Question: which of the 12 crystals of two elements has an electronic permittivity of 3.17, within 0.30? The electronic permittivity is calculated with PBE+D3(BJ) in the unnamed plane-wave code, one candidate at a time. Values of band gap from earlier calculations are as follows.

```
candidate    structure  band gap (eV)
WSe2          P6_3/mmc            0.9
HfO2          P4_2/nmc            4.7
TiCl4             C2/c            2.4
AlS             P6_3mc            1.4
BiBr3           P2_1/c            2.7
HfCl4             P2/c            4.0
CdCl2        CdI2 type            3.5
NbF5              I4/m            4.5
ZrCl4             C2/c            3.5
BAs        zinc blende            1.2
AsF5              I4/m            3.9
SbBr3             C2/m            2.2
```

The choice is guided by earlier results for crystals of two elements, in which those with a larger band gap mostly have a lower electronic permittivity.

First candidate: CdCl2, with an electronic permittivity of 3.49. Above the target, so the choice moves to a larger band gap. HfCl4 (4.0 eV) gives 3.22. The target is 3.17, and this crystal meets it. Total: two runs.